To identify which of 13 crystals of four elements has an effective electron mass of 0.196 mₑ within 0.010 mₑ, we calculate the candidates one at a time with PBE+D4 in CP2K 2026.2. Before these calculations, the crystal structures are relaxed with PBEsol.

Earlier calculations provide the minimum direct gap for every candidate, as the following table shows.

```
candidate,structure,minimum direct gap (eV)
AlGaIn6N8,P3m1,0.4
Mg3Zn4CdO8,Pm,0.9
Mg3Zn5SeS7,P3m1,1.7
Al4Ga4SbAs7,Pm,0.4
MgCd4Se4S,Imm2,0.9
AlGa3As3P,R3m,1.0
Cs2LiSbI6,Fm-3m,2.0
Cd6TeSe2S3,Cm,0.5
MgAlGaO4,Imma,3.9
MgCd4Te2Se3,R3m,0.4
MgZnCd2O4,Pm,0.5
AlGa5P4N2,Cm,0.3
AlGa2In3P6,P31m,1.0
```

For crystals of four elements, earlier results link a larger minimum direct gap to a larger effective electron mass in most cases, which directs the search. A first calculation for Cs2LiSbI6 gives 0.327 mₑ. Since the result is too high, the next candidate has a smaller minimum direct gap. For Cd6TeSe2S3 (0.5 eV), we obtain 0.085 mₑ. This is too low, so we turn to a crystal with a larger minimum direct gap: AlGa3As3P, with 1.0 eV, gives 0.067 mₑ. With AlGa3As3P, the result moves the wrong way, against the rule of thumb. This means minimum direct gap does not account for everything, and we go on with the search. Since the result is too low, the next candidate has a larger minimum direct gap. For Mg3Zn5SeS7 (1.7 eV), we obtain 0.188 mₑ. The result identifies this crystal as the one sought.